### Which biaxial strain in the (0001) plane brings InBP2 (R3m) to the wanted density of states near the Fermi level?

We calculate the density of states near the Fermi level of InBP2 (R3m) with LDA in CP2K at several values of the biaxial strain in the (0001) plane, and stop when it reaches 0.07 states/eV per atom within 0.01 states/eV per atom. At present the workflow accepts just the settings -2, -1, 0 and +1 %.

We start at -2 % and get 0.19 states/eV per atom. At the outermost setting the first run gives a value that is too high. The remaining candidates all lie on one side, and the next run, with 0 %, gives 0.10 states/eV per atom. Drawing a straight line through the last two results, we expect the target at about +0.7 %. The closest setting we can use is +1 %, which gives 0.07 states/eV per atom. That meets the tolerance, and the search for 0.07 states/eV per atom ends here.

The next table summarizes all runs described above, in the order in which we carried them out.

| strain (%) | DOS within 0.2 eV of the Fermi level (states/eV per atom) |
|---|---|
| -2 | 0.19 |
| 0 | 0.10 |
| 1 | 0.07 |